The target is a Young's modulus of 117.81 GPa, within 7.00 GPa, among 11 crystals of space group R3m. Each candidate is calculated in turn with PET-MAD-S 1.6, using UPET 0.3.1.

Earlier calculations give the mean nearest-neighbour distance of each candidate, as listed below.

| candidate | mean nearest-neighbour distance (Å) |
|---|---|
| Al3Ga2As3P2 | 2.405 |
| Al8Bi4As3P | 2.520 |
| Hg5SeS4 | 2.581 |
| In5Sb2As2P | 2.663 |
| Ga4P3N | 2.202 |
| Ti3Nb2V2N7 | 2.099 |
| LaYCF | 2.540 |
| HfWSiC | 2.289 |
| Al4In4SbAs3P4 | 2.448 |
| Si7Ge2Sn | 2.383 |
| Ca2AuN | 2.596 |

In earlier results for crystals of space group R3m, crystals whose mean nearest-neighbour distance is larger mostly had a lower Young's modulus. The search follows this rule within the family. Starting with Ti3Nb2V2N7 gives 332.11 GPa. Since the result exceeds the target, Al8Bi4As3P follows, its mean nearest-neighbour distance being larger at 2.520 Å. The result is 75.20 GPa. The last two points, taken on a straight line, suggest a mean nearest-neighbour distance of about 2.450 Å. The best remaining match is Al4In4SbAs3P4, with 2.448 Å, and its result is 82.21 GPa. Since the result falls short of the target, Si7Ge2Sn follows, its mean nearest-neighbour distance being smaller at 2.383 Å. The result is 113.39 GPa. This crystal matches the target of 117.81 GPa and is the one that was looked for. The search ends after four runs.